## Screening crystals of space group P3m1 that contain antimony by longitudinal speed of sound

Here the goal is a longitudinal speed of sound of 3.5 km/s, to within 0.1 km/s, among 11 crystals of space group P3m1 that contain antimony. I did the calculations one by one with PET-OMAD-S in UPET. From earlier calculations I already had the volume per atom of each candidate:

| candidate | volume per atom (Å³) |
|---|---|
| Ga3SbAs2 | 24.600 |
| InB2SbP2 | 17.830 |
| AlInSbN | 21.392 |
| AlGa2Sb3 | 28.703 |
| AlBSbP | 19.193 |
| In2SbP | 29.749 |
| In3Sb2As | 32.439 |
| Al2InSbAs2 | 26.386 |
| GaB2SbAs2 | 17.950 |
| InAuPdSb | 20.992 |
| Ga6SbAs2P3 | 22.233 |

For crystals of space group P3m1 that contain antimony, earlier results show that those with a larger volume per atom mostly have a lower longitudinal speed of sound, so I used that to guide the choice.

I started with GaB2SbAs2, which gives 5.4 km/s.

This is too high, so a crystal with a larger volume per atom is next: In2SbP, with 29.749 Å³. It gives 3.9 km/s.

Since the value is too high, the next choice is In3Sb2As, whose volume per atom is larger at 32.439 Å³. The result is 3.6 km/s.

That matches 3.5 km/s, so this is the crystal I was after, found in three runs.